One candidate at a time, PBE+U calculations in VASP give the formation energy of 10 crystals of space group Ama2, with the aim of reaching −1.52 eV/atom within 0.04 eV/atom. The following table lists the volume per atom of each candidate, taken from earlier calculations.

```
candidate	volume per atom (Å³)
V3MnO4F4	11.6
VCoO2F2	11.4
VAuO2	13.0
Li2Ni2Ge2O7	13.3
Tl2Ni2Si2O7	14.7
Co2Ag2Ge2O7	14.2
EuHgSnSe4	30.4
V2AgAuO4	13.0
Ni2PbSb3O8	15.8
CrIn2Fe3O9	11.8
```

In earlier results for crystals of space group Ama2, a higher formation energy is mostly found together with a larger volume per atom. This helps in picking the next candidate.

1. For the first candidate, Tl2Ni2Si2O7, the calculated formation energy is −2.04 eV/atom.
2. With the value too low, a candidate with a larger volume per atom follows. Ni2PbSb3O8, whose volume per atom is 15.8 Å³, gives −1.52 eV/atom.

The search ends here, as this crystal is the one that was looked for.